How to search crystals of three elements for a target volume per atom

Which of these 15 crystals of three elements has a volume per atom of 12.650 Å³, to within 0.600 Å³? To find out, we calculate the volume per atom for one candidate at a time, using PW91 in VASP. To guide the search, we can use the mean atomic mass, which is known for all candidates. Here it is:

| candidate | structure | mean atomic mass (u) |
|---|---|---|
| FeCu5Sn6 | R-3 | 90.49 |
| Cu5AgSn6 | R-3 | 94.82 |
| In2Ag3Sn2 | C2/m | 112.95 |
| WSiC2 | P6_3mc | 58.99 |
| In7Au4Sn | P-43m | 142.53 |
| GaAlN2 | P-4m2 | 31.18 |
| Sr2OsH6 | Fm-3m | 41.28 |
| W2MoGe6 | C222 | 99.93 |
| Cs2PbCl6 | Fm-3m | 76.19 |
| SnPbO3 | Amm2 | 74.78 |
| PbSnS2 | P4/mmm | 97.51 |
| TiTaMo10 | I4/mmm | 99.03 |
| Ca2OsH6 | Fm-3m | 30.71 |
| WMoGe | R3m | 117.47 |
| NaAlPt3 | P6/mmm | 127.04 |

When we choose among the candidates, a pattern from earlier results helps. In crystals of three elements, those with a higher mean atomic mass mostly also have a larger volume per atom.

To begin, we calculate GaAlN2 and obtain a volume per atom of 11.188 Å³. Too low. So the next pick has a higher mean atomic mass. Sr2OsH6, with 41.28 u, gives 12.446 Å³. Because this result is within the tolerance, this crystal is the one we were looking for.